Here the aim was a shear modulus of 15.8 GPa, within 1.0 GPa, among 8 crystals that contain indium. Each candidate was calculated in turn at the revPBE+D3(BJ) level in CP2K.

The mean nearest-neighbour distance of each candidate, known from earlier calculations, is listed in the following table.

\begin{tabular}{lr}
\hline
candidate & mean nearest-neighbour distance (Å) \\
\hline
InSe (P6\_3/mmc) & 2.661 \\
InN (wurtzite) & 2.175 \\
AlIn2Sb3 (P3m1) & 2.728 \\
InTe (P6\_3/mmc) & 2.820 \\
InAlSb2 (P-4m2) & 2.697 \\
In2SbP (R3m) & 2.622 \\
AlIn2As3 (P3m1) & 2.529 \\
AlInO3 (R32) & 1.976 \\
\hline
\end{tabular}

In earlier results for crystals that contain indium, those with a larger mean nearest-neighbour distance were mostly found to have a lower shear modulus, and the candidates were selected accordingly.

We began with InAlSb2, whose shear modulus comes out as 24.7 GPa.

Being too high, the value calls for a larger mean nearest-neighbour distance. For InTe, with 2.820 Å, the result is 14.9 GPa.

The search among crystals stopped here, with the sought crystal identified after two runs.